### Screening crystals that contain zirconium for a target shear modulus

One candidate at a time, PET-MAD-S 1.6 calculations in UPET give the shear modulus of 12 crystals that contain zirconium, until one reaches 78.7 GPa within 4.0 GPa.

For each candidate, the volume per atom is already known from earlier calculations:

```
candidate	structure	volume per atom (Å³)
Zr2HfTiN4	Cccm	11.4
ZrHf2Ti2N5	I4/mmm	11.0
Zr2AlSb	Pmn2_1	21.2
ZrHfTiWSi8	P2	14.9
ZrHf3N4	Pm-3m	11.8
ZrHfB2	Pmc2_1	13.2
ZrAg	R-3m	20.4
ZrHf3Re8	P3m1	17.1
ZrTa2MoSi2	Fmm2	16.3
ZrHfCu	I4mm	18.9
ZrHfGe2O8	I-4	10.4
ZrPtGe	P-43m	20.6
```

Among crystals that contain zirconium, a larger volume per atom mostly goes with a lower shear modulus, according to earlier results. This guides the choice of candidates.

The search starts with ZrAg, which gives 12.1 GPa. The result lies below the target. Next is ZrHfTiWSi8, whose volume per atom of 14.9 Å³ is smaller, and the calculation gives 104.8 GPa. The last two results define a straight line that meets the target at a volume per atom of about 16.4 Å³. The nearest remaining candidate, ZrTa2MoSi2 at 16.3 Å³, yields 94.4 GPa. From the last two results, a linear estimate puts the target at about 18.4 Å³ in volume per atom. Among those left, ZrHfCu is nearest at 18.9 Å³, and its result is 46.3 GPa. Linear estimate from the last two results: a volume per atom of about 17.1 Å³. Nearest candidate left: ZrHf3Re8, with 17.1 Å³, giving 50.9 GPa. Result of the search: no match. Over five runs, the computed values together with the search rule have placed the expected volume per atom between 16.3 Å³ and 17.1 Å³, and no untried candidate is in that range. The closest value obtained is 94.4 GPa for ZrTa2MoSi2.